The aim is to find which of 12 crystals that contain indium has a minimum direct gap of 0.65 eV, within 0.07 eV. The minimum direct gap is calculated with PBEsol in VASP, one candidate at a time. The table below lists the formation energy of each candidate, taken from earlier calculations.

<table>
<tr><th>candidate</th><th>structure</th><th>formation energy (eV/atom)</th></tr>
<tr><td>ScAl2InO6</td><td>I-42m</td><td>-2.71</td></tr>
<tr><td>Al2In2S5O</td><td>C2</td><td>-0.99</td></tr>
<tr><td>Al2GaIn2N5</td><td>C2</td><td>-0.71</td></tr>
<tr><td>YAlInN3</td><td>P2_1</td><td>-1.04</td></tr>
<tr><td>NbIn2SbO8</td><td>Cm</td><td>-1.90</td></tr>
<tr><td>Y2In3N5</td><td>I4/mmm</td><td>-0.67</td></tr>
<tr><td>GaInCu2S4</td><td>I-4</td><td>-0.56</td></tr>
<tr><td>In5SbP4</td><td>I-4</td><td>-0.16</td></tr>
<tr><td>TiZnIn2N4</td><td>P-6m2</td><td>-0.33</td></tr>
<tr><td>LiInC</td><td>P6_3/mmc</td><td>0.67</td></tr>
<tr><td>Al2GaIn3Sb6</td><td>P-4m2</td><td>-0.08</td></tr>
<tr><td>Al5In2N7</td><td>I-4m2</td><td>-1.03</td></tr>
</table>

Among crystals that contain indium, a higher formation energy has mostly gone with a smaller minimum direct gap in earlier results, and the search makes use of this.

The first candidate is TiZnIn2N4, whose minimum direct gap comes out as 0.48 eV.

The result lies below the target, so the search turns to GaInCu2S4, whose formation energy of -0.56 eV/atom is lower. Its calculated value is 0.43 eV.

With GaInCu2S4, the result moves away from the target rather than toward it. The formation energy is evidently not all that counts, and further candidates are needed. Because the last result is too low, the search moves to a crystal with a lower formation energy, namely Y2In3N5 (-0.67 eV/atom). The result is 0.65 eV.

The target is reached with Y2In3N5, at 0.65 eV. In total, three runs were needed.